**Finding the pressure that gives Mg2SiO4 (Pnma) a chosen lattice parameter a**

At what pressure is the lattice parameter a of Mg2SiO4 (Pnma) equal to 10.01 Å, within 0.01 Å? r2SCAN calculations in VASP give the answer. The search is limited to 0, 2.5, 5 and 7.5 GPa, as runs at other settings are not possible.

Starting at 0 GPa gives 10.16 Å.

The value so far is too high. Since pressure usually shortens the lattice parameters, the next setting is 5 GPa. It gives 10.01 Å. The result lies within the tolerance, so no further run is needed.